Screening crystals that contain sulfur for a target band gap

Which of 10 crystals that contain sulfur has a band gap of 2.1 eV, within 0.1 eV? The band gap is calculated with LDA in the unnamed code, one candidate at a time. Each candidate's mean atomic mass is already available, as the table shows.

```
candidate,mean atomic mass (u)
ZnS (R3m),48.7
MgS (Cm),28.2
PbS (rock salt),119.6
Ag2S (Cmcm),82.6
MgS (Imm2),28.2
Bi2Te2S (R3m),141.0
GaS (R-3m),50.9
PbSnS2 (R-3m),97.5
PbS (C2/m),119.6
SnS (P-1),75.4
```

The choice is guided by earlier results for crystals that contain sulfur, in which a higher mean atomic mass mostly comes with a smaller band gap. First, PbS (rock salt) is calculated. The result is 0.1 eV. Since the value is too low, we choose GaS, whose mean atomic mass is lower, at 50.9 u. Its result is 1.4 eV. The value falls short of the target, which points to a crystal with a lower mean atomic mass. MgS (Cm) has 28.2 u, and its calculation gives 2.8 eV. A straight line through the last two results puts the target at a mean atomic mass of about 39.5 u. Among the remaining candidates, ZnS comes nearest, with 48.7 u, and gives 2.1 eV. This crystal meets the target of 2.1 eV within the tolerance, so it is the one we wanted.